Task: find the biaxial strain in the (001) plane at which SiGe (Pmma) has a mean nearest-neighbour distance of 2.4492 Å ± 0.0008 Å, using GFN1-xTB in tblite 0.8.0. Runs can be done only at -1, -0.5, 0, +0.5 and +1 %.

Starting point: 0 %, giving 2.4452 Å.
So far the result is too low, and stretching a crystal usually moves its atoms apart. The search therefore moves to +0.5 % and obtains 2.4494 Å.
That meets the target 2.4492 Å within the tolerance. Search complete after two runs.